Among 9 crystals that contain sulfur, a crystal with a density of states near the Fermi level within 0.02 states/eV per atom of 0.69 states/eV per atom is sought. Each candidate is calculated in turn with vdW-DF2, using SIESTA 5.4.2. The geometries were taken from an earlier relaxation with rev-vdW-DF2. The known mean atomic mass of the candidates is as follows.

| candidate | structure | mean atomic mass (u) |
|---|---|---|
| NbFeS4 | P-6m2 | 46 |
| Fe2SeSO | P-6m2 | 48 |
| Mn2SeSO | P-6m2 | 47 |
| ReSnS4 | P3m1 | 72 |
| TiSnSe2S2 | P3m1 | 65 |
| Ni2SeSO | P-6m2 | 49 |
| CrBiS2Br2 | Pmm2 | 81 |
| NbCrSe2S2 | P2/m | 61 |
| Ga2SeSO | P-6m2 | 53 |

Among crystals that contain sulfur, a higher mean atomic mass has mostly gone with a lower density of states near the Fermi level in earlier results, and the search uses this as a guide.

We start with CrBiS2Br2, which gives 0.23 states/eV per atom. This lies below the target. With its lower mean atomic mass of 65 u, TiSnSe2S2 is calculated next and gives 0.10 states/eV per atom. Contrary to the rule of thumb, TiSnSe2S2 lies further from the target. The mean atomic mass alone does not decide the result, and the search goes on. Being below the target, this calls for a lower mean atomic mass. NbFeS4, at 46 u, gives 0.70 states/eV per atom. The crystal matches the target value 0.69 states/eV per atom within the tolerance, which ends the search.